The task is to find, among 11 crystals of space group Amm2, one with a Debye temperature of 231.31 K ± 20.00 K. Candidates are calculated one by one with MACE-MPA-0 in MACE. The candidates and their known mean atomic mass are as follows:

```
candidate    mean atomic mass (u)
Zr3VCN3                     47.33
Ni2PdPt3Si3                 99.26
ScNb2VB4                    40.62
Ga2FeAg                     75.79
CaZn2CdO4                   43.41
Al2Ga2Sb3P                  73.71
NiPdGe                      79.25
ScTaSn2O6                   55.93
Co3PtSi2Ge2                 71.66
Co9Cu                       59.39
Ta2NbCN2                    82.47
```

Among crystals of space group Amm2, those with a higher mean atomic mass mostly have a lower Debye temperature. Earlier results show this. The search uses it.

The search starts with Co9Cu, whose Debye temperature is 459.97 K.

The value is too high. So the next pick is Ta2NbCN2, whose mean atomic mass is higher, at 82.47 u. It gives 414.24 K.

This is above the target. A candidate with a higher mean atomic mass is needed, and Ni2PdPt3Si3 (99.26 u) is chosen. It gives 236.98 K.

This crystal is the one sought. No further candidates need checking.